Target: a mean nearest-neighbour distance of 2.5924 Å for W3Si5Ge (Imm2), within 0.0010 Å. Setting to vary: thickness of a film with (010) faces. Each value is calculated with PBE in GPAW. Only 4.9, 9.8, 14.6 and 19.5 Å can be used as settings.

The search begins at 4.9 Å, where the value is 2.4916 Å. As the first run was made at an end of the range and fell short, there is just one direction left to explore. Trying 9.8 Å gives 2.5834 Å. Not far enough yet. The next run goes on to 14.6 Å. It gives 2.5921 Å. This meets the target. At 14.6 Å, the value is 2.5921 Å. The search took three runs.